## Biaxial strain in the (110) plane required for a target density in Si (diamond)

Target: a density of 2.174 g/cm³ for Si (diamond), within 0.006 g/cm³. Parameter: biaxial strain in the (110) plane. Method: SCC-DFTB in DFTB+. Runs are limited to 0, +1.2, +2.4 and +3.6 %.

The first run, at +2.4 %, gives 2.213 g/cm³.

So far the value is too high. It is known that stretching a crystal usually lowers its density. The next setting is therefore +3.6 %, which gives 2.174 g/cm³. The result is within the tolerance, so no further runs are needed. Total: two runs.